Among 10 crystals that contain fluorine, which one reaches a band gap of 1.91 eV, within 0.20 eV? Calculations with AM05 in ABINIT 10.8.3 go through them one at a time. Before these calculations, the crystal structures were relaxed with PBE. The mean atomic mass of each candidate is already known and is listed below.

```
candidate	structure	mean atomic mass (u)
MgSc4ZnN4F4	F-43m	28.7
MgF2	Pa-3	20.8
Cd3Br2Cl2F2	Fmmm	67.3
MgF2	rutile	20.8
Cs2HgPbF6	P4/mmm	78.8
Sc2ZnN2F2	F-43m	31.6
CsHgF3	cubic perovskite	78.1
CsPbF3	cubic perovskite	79.4
MgF2	fluorite	20.8
Cd3Br4F2	I4/mmm	77.2
```

The choice is guided by a trend seen earlier for crystals that contain fluorine: those with a higher mean atomic mass tend to have a smaller band gap.

1. Candidate one is MgF2 (fluorite), and it gives 6.25 eV.
2. That is too high, so a crystal with a higher mean atomic mass is next: Cd3Br2Cl2F2, whose mean atomic mass is 67.3 u. It gives 2.05 eV.

That is a match, which ends the search after two runs.